# Strain normal to the plane of CaTiO3 (I4/mcm) as a function of biaxial strain in the (001) plane

At which biaxial strain in the (001) plane does the strain normal to the plane of CaTiO3 (I4/mcm) reach 0.71 %, within 0.10 %? Calculations with PET-MAD-S 1.6 in UPET answer this. The available settings are limited to -2, -1, +1 and +2 %.

A first calculation at -2 % yields 1.37 %. So far the value was too high. The next setting, +1 %, lies on the side indicated by the fact that a crystal that is stretched in a plane usually gets thinner across it. Its result was -0.63 %. A linear estimate from the last two results puts the target near -1.0 %. The closest setting is -1 %, which gives 0.66 %. This lies within the tolerance of the target, so the search ends.